The question is which of 8 crystals of space group Cm has a minimum direct gap of 1.7 eV, within 0.1 eV. I calculate the minimum direct gap with PBEsol in FLEUR, one candidate at a time. I did not relax the structures in this step. They had been relaxed with PBE beforehand.

The table below gives the known mean atomic mass of each candidate.

```
candidate   mean atomic mass (u)
Hf2Pt2SeS7                  87.5
ScGa5N6                     39.8
Y5GaN6                      49.9
Y2ScInN4                    49.2
AlGa2InO6                   37.7
YScGa4N6                    41.4
SiGeN2O                     28.9
Ga5InN6                     45.6
```

Earlier results for crystals of space group Cm show that those with a higher mean atomic mass mostly have a smaller minimum direct gap. This relation guides the choice among the candidates.

1. For Hf2Pt2SeS7, the first candidate, I get 0.8 eV.
2. That is too low, so the next candidate should have a lower mean atomic mass. I chose Y5GaN6, whose mean atomic mass is 49.9 u. It gives 1.0 eV.
3. The value lies below the target, which points to a lower mean atomic mass. The next candidate is AlGa2InO6, with 37.7 u, and it yields 1.7 eV.

The result meets the target value 1.7 eV, so this is the crystal I was looking for.